### Determination of the strain along [010] under uniaxial stress at which Ti2Ta3C5 (C2/m) attains a target volume per atom

Target: a volume per atom of 10.468 Å³ (tolerance 0.010 Å³) for Ti2Ta3C5 (C2/m), adjusted through the strain along [010] under uniaxial stress. Method: PBEsol, GPAW 26.7.0. The computed settings are restricted to -1.5, -0.75, 0, +0.75 and +1.5 %.

The first run, at -0.75 %, gives 10.529 Å³.

It is known that stretching a crystal usually gives it more volume. As the value so far is too high, the next run used -1.5 % and yielded 10.473 Å³.

With this result inside the tolerance, the search is complete. It required two runs.